The aim here is to find the biaxial strain in the (001) plane at which BaSrTi2O6 (I4mm) has a minimum direct gap of 2.087 eV, within 0.010 eV. The minimum direct gap was calculated with r2SCAN in VASP. The setting can take only the values -2.4, -1.2, 0, +1.2 and +2.4 %, and no other values were available for the calculations.

The search begins at 0 %, with a result of 2.246 eV.

This is too high, and a single run does not show in which direction to move, so a second run was made at +2.4 %. It gives 2.091 eV. That result lies within the tolerance, so the search stops after two runs.